Our task is to find the pressure for which the melting point of CaPd2 (cubic Laves) comes to 1992.0 K, allowing a deviation of 20.0 K. The calculations are done with r2SCAN in VASP. A machine-learned potential gave a first melting point, which was then corrected to r2SCAN. Only a fixed set of settings is available for the runs, namely 0, 4, 8 and 12 GPa.

A first run at 0 GPa returns 1504.6 K. With the starting setting at one extreme and its result too low, the remaining options all lay in one direction. Following that direction, 8 GPa was run next and gave 1858.0 K. The last two runs define a straight line, and it meets the target at about 11.0 GPa. Since 12 GPa is the nearest setting we can use, we run there and find 1999.5 K. This result meets the target within the tolerance, so we stopped the search at this point.